Question: which of 10 crystals that contain gallium has a band gap of 1.74 eV, within 0.20 eV? The band gap is calculated with HSE06 in VASP, one candidate at a time. The atomic positions and cells were relaxed with PBEsol before this step. Known beforehand: the mean atomic mass of every candidate.

| candidate | structure | mean atomic mass (u) |
|---|---|---|
| LiGa2CuS4 | I-42m | 42.27 |
| Ga3InSbAs2P | Pmm2 | 78.32 |
| Ga2InSbN2 | I-4m2 | 67.34 |
| GaIn2As2P | P3m1 | 80.03 |
| Li2AlGaO4 | Pmn2_1 | 21.82 |
| AlGaBiP | Pmm2 | 84.16 |
| YGaInN3 | P3m1 | 52.58 |
| Al2Ga2SbAs3 | Amm2 | 67.49 |
| Al5GaN6 | R3 | 24.06 |
| GaAl3N4 | Pm-3m | 25.84 |

For crystals that contain gallium, a higher mean atomic mass mostly goes with a smaller band gap. We use this to pick the next candidate. Li2AlGaO4 is calculated first. It gives 5.69 eV. The result is above the target. So the next pick is Ga2InSbN2, with a higher mean atomic mass of 67.34 u. It gives 0.00 eV. The last two results define a straight line. It meets the target near a mean atomic mass of 53.42 u. Closest left: YGaInN3, at 52.58 u, giving 2.35 eV. Summary of the search. Expected range of the mean atomic mass: 52.58 u to 67.34 u. Untried candidates in that range: none. Closest result: YGaInN3, with 2.35 eV. The search ends without finding the wanted crystal.